## C (diamond): reaching a target width of the top valence band by varying the pressure

The width of the top valence band of C (diamond) depends on the pressure. Which pressure gives 8.88 eV, within 0.03 eV? LDA calculations in the unnamed code are used to find out. Runs are available only at -2, -1, 0, 0.9, 2.1, 4.5, 9, 15, 22.5 and 30 GPa.

First run: -1 GPa, giving 8.61 eV. This is below the target. To find the direction, a second run is made at 4.5 GPa. It gives 8.71 eV.

A linear estimate from the last two runs puts the target at about 13.85 GPa. The next run is at 15 GPa, the nearest setting. Result: 8.89 eV. 8.89 eV at 15 GPa is close enough to 8.88 eV. The search ends after three runs.